For MoTe2 (P6_3/mmc), which number of layers gives an electron affinity of 3.56 eV, to within 0.01 eV? Calculations with HSE06@PBE, run in GPAW, will tell us. Before these calculations, all structures were relaxed using rev-vdW-DF2. The runs are restricted to 1, 2, 3 and 4 layers, and no other settings can be used.

The first run, at 1 layer, gives 3.32 eV. At the extreme setting the value is too low. With no setting further out to try, the search has to continue on the opposite side, and 2 layers is the next candidate. Its result is 3.48 eV. The direction was right but the step too short, so we continue to 3 layers, which gives 3.56 eV. With 3.56 eV at 3 layers, the target is met, after three runs in all.